The aim is to find, among 13 crystals of space group P4/nmm that contain oxygen, one whose elastic constant C12 is 58.04 GPa within 2.00 GPa. Candidates are done one at a time, with PBE+D3(BJ) in VASP. Earlier calculations give the mean nearest-neighbour distance for each candidate. They are listed below.

```
candidate  mean nearest-neighbour distance (Å)
LiInO2                                  1.9853
Bi2Te2O                                 2.7253
LiBiSO                                  2.3594
BiBrO                                   2.6203
Bi2S2O                                  2.5080
LuBiS2O                                 2.4516
YBiS2O                                  2.4628
SnO                                     2.2432
LaIO                                    2.7473
YIO                                     2.6119
BiIO                                    2.6917
LaBiTe2O                                2.7303
BiClO                                   2.5757
```

For crystals of space group P4/nmm that contain oxygen, earlier results link mean nearest-neighbour distance and elastic constant C12. A larger mean nearest-neighbour distance usually comes with a lower elastic constant C12. The next candidate is chosen on this basis.

The search starts with LaBiTe2O, whose elastic constant C12 is 49.64 GPa. That is too low. The next candidate has a smaller mean nearest-neighbour distance. It is BiBrO, at 2.6203 Å, and it gives 58.04 GPa. This crystal matches the target. The search ends after two runs.